### Choosing the biaxial strain in the (010) plane that gives CoNiSiGe (Pmm2) a target Fermi velocity

We search for the biaxial strain in the (010) plane that gives CoNiSiGe (Pmm2) a Fermi velocity of 3.223 ×10⁵ m/s within 0.020 ×10⁵ m/s. The Fermi velocity is calculated with AM05 in VASP. Only the settings -2.4, -1.2, 0, +1.2 and +2.4 % are available for calculation.

Starting at +1.2 %, the result is 3.041 ×10⁵ m/s.

The result is below the target. A second run at +2.4 % is needed to find the direction. It gives 2.925 ×10⁵ m/s.

The last two runs, joined by a straight line, point to about -0.7 %. The closest available setting, -1.2 %, gives 3.215 ×10⁵ m/s.

This result matches the target of 3.223 ×10⁵ m/s within the tolerance. The search ends here, after three runs.

The runs described above are summarized below in the order in which they were performed.

```
strain (%)  mean Fermi velocity (×10⁵ m/s)
1.2                                  3.041
2.4                                  2.925
-1.2                                 3.215
```